Calculations with r2SCAN in the unnamed plane-wave code were run one candidate at a time to find which of 11 crystals that contain aluminium gives a band gap of 1.41 eV within 0.08 eV. Earlier calculations had given the following values of mean nearest-neighbour distance for the candidates.

```
candidate      structure  mean nearest-neighbour distance (Å)
AlGa2InAs4           R3m                                 2.48
TiAl                C2/m                                 2.74
Ti6TaNb5Al12        I4mm                                 2.82
Al4InN5             R-3m                                 2.07
Al2Ni5Pd          I4/mmm                                 2.53
ScAl3         Cu3Au type                                 2.89
AlGaCd2As2S2          Pm                                 2.41
TaAl6W            P4/mmm                                 2.70
Al2GaAg3S6          P31m                                 2.42
BaSrNbAlO6        I4/mmm                                 2.11
AlCuS2          P6_3/mmc                                 2.20
```

Earlier results for crystals that contain aluminium showed that those with a larger mean nearest-neighbour distance mostly had a smaller band gap. This trend was used to choose the next candidate.

Run one was done for AlGa2InAs4 and gave 0.41 eV. The value was below the target. AlCuS2 followed, with a smaller mean nearest-neighbour distance of 2.20 Å, and yielded 1.74 eV. The value was above the target. AlGaCd2As2S2 followed, with a larger mean nearest-neighbour distance of 2.41 Å, and yielded 1.38 eV. The result met the target of 1.41 eV within the tolerance, so this was the crystal being sought.